## Setting the density of SnSiO4 (Cmmm) by varying the biaxial strain in the (100) plane

For SnSiO4 (Cmmm), we look for the biaxial strain in the (100) plane that brings the density to 5.86 g/cm³, within 0.02 g/cm³. The runs are done with PBEsol in VASP. Runs can only be done at -4.5, -3, -1.5 and 0 %. Nothing in between is available.

The first run, at -4.5 %, gives 6.29 g/cm³. We know that stretching a crystal usually lowers its density. With the value so far too high, the next setting to try is -1.5 %. It gives 6.00 g/cm³. A straight line through the last two runs reaches the target at about -0.1 %. The nearest available setting is 0 %, which gives 5.86 g/cm³. That is close enough to the target of 5.86 g/cm³, so the search stops here after three runs.